# Screening films that contain iron for a target net spin moment per atom

This search aimed to find, among 8 films that contain iron, one whose net spin moment per atom came within 0.1 μB of 1.5 μB. Each candidate was calculated in turn with LDA using SIESTA. Relaxation of the crystal structures had been carried out beforehand with PBEsol. For each candidate, the density of states near the Fermi level from earlier calculations is collected in the table below.

| candidate | crystal structure | film | DOS within 0.2 eV of the Fermi level (states/eV per atom) |
|---|---|---|---|
| Fe2Ni(0001) | CdI2 type | 12.1 Å | 1.3 |
| NbFeCoSi(110) | F-43m | 6.2 Å | 0.9 |
| FeCo(010) | Cmme | 7.9 Å | 1.2 |
| Fe2NiPt(110) | Pmmm | 4.2 Å | 1.2 |
| FeCo2Ge(110) | Heusler | 4.0 Å | 0.9 |
| AlFe(110) | CsCl type | 8.3 Å | 1.0 |
| FeNi(10-10) | R-3m | 5.0 Å | 1.1 |
| FeSe(10-10) | – | 10 Å, Se at the surface | 1.2 |

The choice was guided by earlier results for films that contain iron, in which a higher density of states near the Fermi level mostly went with a larger net spin moment per atom.

First, FeCo(010) was calculated, with a result of 2.1 μB.

The result was too high. A candidate with a lower density of states near the Fermi level was therefore chosen, FeNi(10-10) at 1.1 states/eV per atom, and it gave 1.7 μB.

The value exceeded the target, and AlFe(110), whose density of states near the Fermi level of 1.0 states/eV per atom was lower, was calculated next. It gave 0.6 μB.

The closest value obtained was 1.7 μB, for FeNi(10-10). The results up to that point, read together with the rule used to choose candidates, indicated that the wanted crystal would have a density of states near the Fermi level between 1.0 states/eV per atom and 1.1 states/eV per atom. Because no remaining candidate had a density of states near the Fermi level within that range, the search was concluded after three runs without a match.